## Setting the mean nearest-neighbour distance of Ba2SiO4 (Pnma): a search over pressure

At which pressure does the mean nearest-neighbour distance of Ba2SiO4 (Pnma) reach 1.9114 Å, within 0.0020 Å? This is answered with PET-MAD-S 1.6 calculations in UPET. The available settings are limited to 0, 2, 4 and 8 GPa.

Run 1 at 0 GPa yields 1.9269 Å. Pressure usually brings the atoms closer together. With the value too high, the next run uses 4 GPa and gives 1.9165 Å. Not far enough yet. Continuing in the same direction to 8 GPa: 1.9068 Å. The search ends without a match. Settings 4 GPa and 8 GPa are adjacent and bracket the target of 1.9114 Å. Neither result is within tolerance. Closest: 8 GPa, with 1.9068 Å. A straight line between them gives about 6.1 GPa.